**Looking through crystals of space group Pm that contain nitrogen for the density we are after**

The goal is a density of 13.68 g/cm³, within 0.30 g/cm³. The candidates are 13 crystals of space group Pm that contain nitrogen. We compute them one by one using r2SCAN in the unnamed plane-wave code.

Each candidate comes with a known mean atomic mass. The table shows these values.

| candidate | mean atomic mass (u) |
|---|---|
| TaNb7C2N2 | 73.6 |
| HfW2MoN4 | 87.3 |
| ZrHfCN | 73.9 |
| MgScGaSnN4 | 39.2 |
| AlGaBN3 | 24.9 |
| Si5SnN8 | 26.5 |
| Al2GaB5N8 | 18.1 |
| AlGaInB5N8 | 23.6 |
| TiSi2Ge3N8 | 31.0 |
| ZnSnN2 | 53.0 |
| Zr2NbCN2 | 52.6 |
| W3Mo5N8 | 71.5 |
| Ta2NbCN2 | 82.5 |

For crystals of space group Pm that contain nitrogen, a higher mean atomic mass mostly goes with a higher density. That is what earlier results show. So it guides which candidate we pick.

First up is ZrHfCN, which gives 9.97 g/cm³. The value is below the target. Next comes a crystal with a higher mean atomic mass: HfW2MoN4, at 87.3 u. Its result is 13.78 g/cm³. This meets 13.68 g/cm³ within the tolerance. So the search has found its crystal.